Finding the share of Mg replaced by Zn that gives Mg3As2P4 (P-43m) a chosen formation energy

Suppose we need the formation energy of Mg3As2P4 (P-43m) to be -0.061 eV/atom, within 0.010 eV/atom. We find the share of Mg replaced by Zn that achieves this by calculating with PET-MAD-S 1.6 in UPET 0.3.1 at one setting after another. Keep in mind that the search is limited to the settings 0, 33.3, 66.7 and 100 %, because runs can only be carried out at these.

We begin at 66.7 % and obtain 0.015 eV/atom.
This is too high, and a single run does not tell us which way to go. So we make a second run, at 0 %, which gives -0.146 eV/atom.
The last two runs define a straight line, and it meets the target at about 35 %. Since 33.3 % is the nearest setting we can use, we run there and find -0.065 eV/atom.
The value is within the tolerance, which completes the search after three runs.